Here we search for the strain along [001] under uniaxial stress that brings the density of ScRu (CsCl type) to 7.42 g/cm³, to within 0.01 g/cm³. Each trial is a calculation with PBE in GPAW. Only -3.6, -2.4, -1.2 and 0 % are available as settings for the runs, and any answer must be chosen from among them.

A first run at 0 % gives us 7.34 g/cm³. With a value that is too low, we can use what physics tells us to pick the next setting. In this case stretching a crystal usually lowers its density, which points toward -1.2 %, and that setting gives 7.38 g/cm³. Using a straight line through the last two points, we estimate that the target lies at about -2.4 %. The run at -2.4 %, the nearest available setting, yields 7.42 g/cm³. The result lies within the tolerance, which means the search is finished. Reaching 7.42 g/cm³ took three runs.